### A search over the biaxial strain in the (001) plane for the volume per atom of Ta3Si3C5 (Cm)

The aim of this search is to find the biaxial strain in the (001) plane at which the volume per atom of Ta3Si3C5 (Cm) reaches 10.65 Å³, within 0.02 Å³. The question is answered with PBEsol calculations in VASP 6.6.1. Runs can be carried out only at 0, +1, +2 and +3 %, so the answer has to be found among these settings.

The initial run is made at 0 % and gives 10.49 Å³.

Stretching a crystal usually gives it more volume, as is known from physics. With the current value too low, this fixes the side on which the next setting lies, and +2 % was therefore run. Its result was 10.80 Å³.

Drawing a straight line through the last two runs places the target near +1.0 %. The closest setting that can be used is +1 %, and there the result is 10.64 Å³.

This is within the tolerance, and the search ends here after three runs.